# Volume per atom of Al3Pt2 (P-3m1) as a function of strain along [0001] under uniaxial stress

Target: a volume per atom of 15.788 Å³ for Al3Pt2 (P-3m1), within 0.020 Å³. Setting varied: strain along [0001] under uniaxial stress. Method: LDA in SIESTA 5.4.2. Keep in mind that the calculations are available at -2.4, -1.2, 0, +1.2 and +2.4 % and at no other settings.

Starting at 0 %, we obtain 15.624 Å³. The current value is too low, and stretching a crystal usually gives it more volume. This points to +2.4 % as the next setting. The run gives 15.801 Å³. This falls inside the tolerance, so no further runs are needed. In total the search took two runs.